Among 10 point defects in crystals that contain selenium, I'm looking for one whose change in volume per atom comes to −1.40 %, within 0.20 %. Method: PBE+D3(BJ) in GPAW, one candidate per run.

Here is the distance to the site's neighbours for each candidate, taken from earlier calculations.

| candidate | crystal structure | defect | mean distance to neighbours (Å) |
|---|---|---|---|
| ZrHf3Se8 | P2/m | V-doped, cell of 24 atoms | 2.5616 |
| TiSeS | P-3m1 | Cl-doped, cell of 24 atoms | 2.5245 |
| GaIn3Se4 | P3m1 | 25% Sb, −2% biaxial strain in the (0001) plane | 2.9082 |
| NbWTe2Se2 | P3m1 | Cl-doped, cell of 36 atoms | 2.4899 |
| TaMoSe2S2 | P3m1 | 12.5% Cl, −1.5% biaxial strain in the (0001) plane | 2.4696 |
| Pt2Se3S | Pm | 25% In | 2.6795 |
| Ga7InSe8 | Pm | 12.5% Cl | 2.7912 |
| GaSe | P6_3/mmc | C-doped, cell of 32 atoms | 2.1133 |
| Ga3InSe3S | P3m1 | Cl-doped, cell of 32 atoms | 2.6129 |
| Ga2TeSe | P3m1 | Ge-doped, cell of 32 atoms | 2.6647 |

For point defects in crystals that contain selenium, previous results show the change in volume per atom is mostly larger where the distance to the site's neighbours is larger. We use this to pick the next candidate. I started with Pt2Se3S with 25% In, which gives a change in volume per atom of 4.97 %. That's too high, so next is a crystal with a smaller distance to the site's neighbours: TaMoSe2S2 with 12.5% Cl, at 2.4696 Å. It gives −1.33 %. So this crystal is the one, and no further candidates need checking.